## Finding the biaxial strain in the (11-20) plane at which Ti2SiGe (P-6m2) reaches a target strain normal to the plane

The target for Ti2SiGe (P-6m2) is a strain normal to the plane of 3.418 %, within 0.300 %. The setting to find is the biaxial strain in the (11-20) plane, and PBEsol calculations in VASP 6.6.1 are used for it. The choice is limited to -2, -1, +1 and +2 %. Settings in between can't be run.

Run one is at +2 % and yields -3.096 %. So far the result is too low. We know that a crystal that is stretched in a plane usually gets thinner across it. That points to -1 %, which gives 1.595 %. The last two runs, joined by a straight line, point to about -2.2 %. So the next run is at -2 %, the nearest setting available, and it gives 3.377 %. This meets the target, and we stop.